The task in this entry is to find the biaxial strain in the (001) plane at which the volume per atom of LiAl (Fd-3m) comes to 15.938 Å³, with a tolerance of 0.030 Å³. I use PBE in VASP. I can only run calculations at the following settings: -2, -1, 0, +1 and +2 %.

Beginning with 0 %, I get 16.084 Å³. The value so far is too high. Since stretching a crystal usually gives it more volume, I move to -2 %, which gives 15.778 Å³. From the last two runs, a straight line points to about -1.0 %. At -1 %, the nearest available setting, the result is 15.955 Å³. This is within the tolerance, so I stop here.